## Finding a crystal with a given effective hole mass among crystals of three elements

Goal: one of 13 crystals of three elements with an effective hole mass of 0.837 mₑ, within 0.040 mₑ. Candidates are calculated singly with rSCAN in GPAW. From earlier calculations I already have the band gap for every candidate:

| candidate | band gap (eV) |
|---|---|
| B2SbP (P-4m2) | 0.714 |
| TiNiGe (half-Heusler) | 0.753 |
| ScNiSb (half-Heusler) | 0.359 |
| LuGaO3 (cubic perovskite) | 3.546 |
| YGaO3 (R-3c) | 4.653 |
| MgZn2S3 (P3m1) | 2.902 |
| LaTaO4 (P-4m2) | 2.430 |
| CsLiSe (P4/nmm) | 2.823 |
| HfRhP (half-Heusler) | 1.211 |
| YAlP2 (P3m1) | 1.652 |
| ZnIn2Te4 (I-4) | 1.322 |
| AlB2As3 (I-4m2) | 0.890 |
| YGaO3 (P6_3/mmc) | 3.073 |

Among crystals of three elements, a larger band gap has mostly gone with a larger effective hole mass in earlier results, and this guides my choice.

First I calculate MgZn2S3 and get 0.488 mₑ. That is too low, so I take a crystal with a larger band gap next: LuGaO3, whose band gap is 3.546 eV. It gives 0.797 mₑ. This crystal meets the target, and I end the search.